Screening crystals that contain zinc by band gap

The task is to find which of 11 crystals that contain zinc has a band gap of 1.85 eV, within 0.20 eV. The band gap is calculated with r2SCAN in VASP 6.6.1, one candidate at a time. Previous calculations provide the mean nearest-neighbour distance for all candidates. They are shown in the table that follows.

| candidate | structure | mean nearest-neighbour distance (Å) |
|---|---|---|
| Zn3CdTe4 | Pm-3m | 2.916 |
| ZnIn4CdSe8 | C2 | 2.563 |
| ZnGeB4 | Pmmm | 2.005 |
| HgZnTe2 | P-4m2 | 2.708 |
| ZnSn2O3 | Cmm2 | 2.071 |
| Na2ZnSiO4 | C222_1 | 1.834 |
| Mg4Zn3O7 | R3m | 2.108 |
| ZnCdSeS | Pmm2 | 2.436 |
| Zn3Cd2SeS4 | R3m | 2.406 |
| Li3Zn | Fm-3m | 2.772 |
| CaZnC2O6 | R-3 | 1.480 |

For crystals that contain zinc, previous results indicate that the mean nearest-neighbour distance and the band gap tend to move in opposite directions, those with a larger mean nearest-neighbour distance mostly having a smaller band gap. We use this to pick candidates.

Starting with Na2ZnSiO4, we find a band gap of 3.84 eV. The result lies above the target. We therefore turn to a crystal with a larger mean nearest-neighbour distance, namely Zn3Cd2SeS4 (2.406 Å), and obtain 1.74 eV. This is the crystal we sought: Zn3Cd2SeS4, with 1.74 eV, found after two runs.